### Finding the strain along [100] under uniaxial stress that gives V2MoO8 (Cmm2) the wanted mean nearest-neighbour distance

The aim is to find the strain along [100] under uniaxial stress at which V2MoO8 (Cmm2) reaches a mean nearest-neighbour distance of 1.732 Å, to within 0.001 Å. We use PBEsol calculations, run in Quantum ESPRESSO 7.5. The workflow supports runs at -1, 0, +1 and +2 % and at no other settings.

Our first run is at 0 % and gives 1.727 Å. The value so far is too low. Since stretching a crystal usually moves its atoms apart, the next setting to try is +2 %, which gave 1.736 Å. A linear estimate based on the last two runs gives about +1.1 %. The closest available choice is +1 %, which yields 1.731 Å. With that, the result is within the tolerance and the search is done.

Below is the full list of runs described so far, in the order in which they were made.

| strain (%) | mean nearest-neighbour distance (Å) |
|---|---|
| 0 | 1.727 |
| 2 | 1.736 |
| 1 | 1.731 |